Finding a crystal with the right transverse speed of sound among crystals that contain silicon

Let's find a crystal among 13 crystals that contain silicon whose transverse speed of sound is 2.88 km/s, within 0.10 km/s. We run UPET with PET-MAD-S 1.6 on one candidate at a time.

Each candidate's volume per atom is already known from earlier calculations, and the table collects them:

```
candidate             volume per atom (Å³)
VWSi2 (Pmmm)                         13.37
K6Au2Si5Ge3 (Pm)                     29.51
Pd2Pt2Si3Ge (Pm)                     15.28
ZrRuSi2 (Pmc2_1)                     15.79
ZrTaSi2 (Cmmm)                       16.98
Si21GeSn2 (Cmm2)                     22.55
SiC (zinc blende)                    10.35
Zr3TaSi3Ge (Pm)                      17.19
NbWSi4 (C2/m)                        13.90
Be2SiSnSb3As (P1)                    24.71
HfSiS (P4/nmm)                       16.56
LaSiGe (I-4m2)                       22.44
Li2La2Si2Ge (Cmc2_1)                 21.38
```

Earlier results for crystals that contain silicon show that those with a larger volume per atom mostly have a lower transverse speed of sound, and we use this to guide the choice.

1. We start with HfSiS, and its transverse speed of sound comes out as 3.36 km/s.
2. The result exceeds the target, so a larger volume per atom is needed. Zr3TaSi3Ge has 17.19 Å³ and gives 3.44 km/s.
3. That went the wrong way: Zr3TaSi3Ge took us away from the target. The volume per atom is only a rough guide. Since the value was above the target, the search moved to a larger volume per atom with Li2La2Si2Ge, at 21.38 Å³, which gave 2.93 km/s.

That matches the target of 2.88 km/s, and we can stop after three runs.